Picking a crystal by volume per atom from crystals that contain oxygen

Among 10 crystals that contain oxygen, I want the one whose volume per atom comes to 9.750 Å³ within 0.200 Å³. The volume per atom is calculated with PET-OMat-S in UPET, candidate by candidate.

The mean atomic mass is already known for every candidate:

```
candidate   structure  mean atomic mass (u)
NbRuO4           Cmmm                  43.0
Al2CoO4        spinel                  25.3
HfTi2O6            C2                  41.1
LaAl2FeO6         R32                  34.5
Hf2TiSiO8        Cmm2                  46.7
FeNiO2           Imma                  36.6
KTaO3             R-3                  53.6
Ba2Hf3PbO9     P4/mmm                  77.4
La2LuYO6           Pm                  63.8
ZrSnO4           Pnc2                  45.7
```

Earlier results for crystals that contain oxygen show that those with a higher mean atomic mass mostly have a larger volume per atom. I use this to choose the next candidate.

First candidate: Hf2TiSiO8. Its volume per atom comes out as 10.959 Å³. Too high, so next a crystal with a lower mean atomic mass: HfTi2O6, at 41.1 u. It gives 21.452 Å³. For HfTi2O6 the value went the wrong way despite its mean atomic mass, so the rule of thumb does not hold every time. The search continues. Since the value is too high, I pick Al2CoO4, whose mean atomic mass is lower at 25.3 u. Result: 9.769 Å³. That is the one. I stop here.